# On the biaxial strain in the (0001) plane at which TiNiCl6 (R3) attains a set in-plane stress

The search concerns TiNiCl6 (R3): which biaxial strain in the (0001) plane gives an in-plane stress of 1.052 GPa, within 0.200 GPa? It is carried out with rev-vdW-DF2 in VASP 6.6.1. Runs can be performed at the following settings only: -3, -1.5, +1.5 and +3 %.

At −1.5 %, the first result is −1.058 GPa.
So far the result is too low. It is known that more stretching needs more tensile stress. The next setting was therefore +3 %, which gave 1.772 GPa.
A straight line through the last two runs reaches the target at about +1.9 %. The nearest available setting, +1.5 %, gives 0.928 GPa.
With 0.928 GPa at +1.5 %, the target of 1.052 GPa is reached. Total: three runs.